We want the mean nearest-neighbour distance of Ga2Pt (antifluorite) to come to 2.5658 Å, within 0.0020 Å, by changing the biaxial strain in the (110) plane. Calculations with PBE in CP2K show when it does. Keep in mind that runs can be done at -3, -2, -1 and 0 % and nowhere in between.

Start with 0 %: the result is 2.6067 Å.

The current value is too high. Since stretching a crystal usually moves its atoms apart, we choose -2 %, and the result is 2.5811 Å.

From the last two runs, a linear estimate puts the target at about -3.2 %. At -3 %, the nearest available setting, the result is 2.5662 Å.

This meets the target within the tolerance, and the search ends.

Here are all the runs from this text, in the order they were carried out.

| strain (%) | mean nearest-neighbour distance (Å) |
|---|---|
| 0 | 2.6067 |
| -2 | 2.5811 |
| -3 | 2.5662 |